Calculations with HSE06 in VASP were used to find the share of As replaced by P at which In2CdSnAs4 (I-42m) attains a band gap of 1.28 eV, within 0.05 eV. The crystal structures had previously been relaxed with r2SCAN. Runs are restricted to the settings 0, 25, 50, 75 and 100 %.

A first run was made at 75 % and gave 1.03 eV.

As the value was too low and the direction of change was not yet known, a second run was made at 25 %. It gave 0.54 eV.

As the value moved away from the target, the next run was placed at 100 %, on the other side. It gave 1.28 eV.

This result is within the tolerance, so the search was concluded.